We determine the strain along [010] under uniaxial stress at which the transverse strain of Mg4Cd3O7 (Imm2) reaches 0.27 % to within 0.03 %, using r2SCAN calculations in VASP 6.6.1. The settings considered here are limited to -1, -0.5, +0.5 and +1 %.

A first run is performed at -1 % and gives 0.35 %.

The result to date is too high. It is established that a crystal that is stretched in one direction usually shrinks across it, so the search continues with -0.5 %, for which a value of 0.18 % is obtained.

The search terminates without success. The settings -1 % and -0.5 %, which are neighbours in the available range, bracket 0.27 % without either meeting the tolerance. Of these, -1 % comes closest, with 0.35 %, and linear interpolation suggests approximately -0.76 %.